The task was to find which of 10 crystals of space group P3m1 had a minimum direct gap of 0.82 eV, within 0.03 eV. The minimum direct gap was calculated with LDA in SIESTA 5.4.2 for one candidate at a time. Structural relaxation had been carried out earlier with PBEsol, and the relaxed structures were used as given.

The following table lists the mean atomic mass, already known for each candidate.

```
candidate    mean atomic mass (u)
Ga2BP3                       40.5
Al2GaAs3                     58.1
GaAlAs2                      61.6
ScAlInN3                     38.1
MgZn3Te2Se2                  79.2
AlGaInN3                     42.3
MgZn2O3                      33.8
TiSi4C5                      22.0
GaAlSb2                      85.1
Al2GaAs2P                    50.8
```

We used a trend seen in earlier results for crystals of space group P3m1: a higher mean atomic mass mostly went with a smaller minimum direct gap. First, MgZn3Te2Se2 was calculated, giving a minimum direct gap of 0.76 eV. The result was below the target, and we moved to a lower mean atomic mass with GaAlAs2 (61.6 u), which gave 0.84 eV. That result matched 0.82 eV within the tolerance, so the search stopped after two runs.